The goal is a crystal with a density of states near the Fermi level of 0.71 states/eV per atom, within 0.03 states/eV per atom, from a pool of 12 crystals of space group I4/mmm that contain sulfur. Calculations with PBEsol, run in VASP 6.6.1, check the candidates one by one. Each candidate's mean nearest-neighbour distance has been calculated before. The values are as follows.

| candidate | mean nearest-neighbour distance (Å) |
|---|---|
| La2CuS4 | 2.529 |
| Ba2Co2S2OF2 | 2.383 |
| YCu2PS2 | 2.443 |
| CsS2 | 2.421 |
| HgSn4S5 | 2.795 |
| Zn3Te2S | 2.569 |
| V2S5 | 2.179 |
| Ga5Te3S2 | 2.640 |
| Mg4CuS5 | 2.504 |
| Cd3Te2S | 2.778 |
| CdFe4P4S | 2.174 |
| Zr2HfS6 | 2.668 |

Within crystals of space group I4/mmm that contain sulfur, earlier results link a larger mean nearest-neighbour distance to a lower density of states near the Fermi level in most cases. That link steers the choice.

For Zn3Te2S, the first candidate, the result is 0.26 states/eV per atom.

The result lies below the target. We move to a crystal with a smaller mean nearest-neighbour distance, V2S5 (2.179 Å), and get 0.65 states/eV per atom.

The result is too low. Aiming higher, we pick a candidate with a smaller mean nearest-neighbour distance, namely CdFe4P4S with 2.174 Å, and obtain 0.71 states/eV per atom.

The value lies within the tolerance, which makes this crystal the answer to the search.